Strain normal to the plane of GeO2 (P3_221) and the biaxial strain in the (10-10) plane required for a given value

The task is to find the biaxial strain in the (10-10) plane at which GeO2 (P3_221) has a strain normal to the plane of -0.699 %, to within 0.200 %. The answer is sought through PBE calculations in VASP. Results can be obtained at -2, -1, +1 and +2 % and at no other setting.

The search begins at -2 %, which gives 1.654 %. It is known that a crystal that is stretched in a plane usually gets thinner across it. With the current value too high, the appropriate next setting is therefore +1 %, giving -0.700 %. This falls within the tolerance of the target, so the search ends.